Target mean nearest-neighbour distance for W3MoO12 (P4) and the biaxial strain in the (001) plane that yields it

Search for W3MoO12 (P4): at what biaxial strain in the (001) plane is the mean nearest-neighbour distance equal to 1.8288 Å, within 0.0006 Å? Each run is a PBE calculation in VASP 6.6.1. Runs are available only at -1.5, -0.75, 0, +0.75 and +1.5 %.

The search starts at +0.75 %. The result is 1.8325 Å.

So far the value is too high. The search moves to -0.75 % because stretching a crystal usually moves its atoms apart. Result: 1.8292 Å. This is within the tolerance. The search ends.